Using LDA in CP2K 2026.2, we will search for the biaxial strain in the (0001) plane at which the density of SiGe (P6_3mc) comes to 4.123 g/cm³, allowing a deviation of 0.020 g/cm³. In this tutorial, the only settings we can run are -4.5, -3, -1.5 and 0 %.

Our first try is at 0 %, and it gives 4.061 g/cm³. So far the value is too low. Since stretching a crystal usually lowers its density, the next setting should lie on the side this points to, so we try -1.5 %. It gives 4.165 g/cm³. Since -1.5 % and 0 % are neighbouring settings and their results lie on opposite sides of 4.123 g/cm³, there is nothing in between to try, and neither result is within the tolerance. The best we can report is -1.5 %, with 4.165 g/cm³. Linear interpolation between the two gives about -0.9 % as the point where the target would be reached.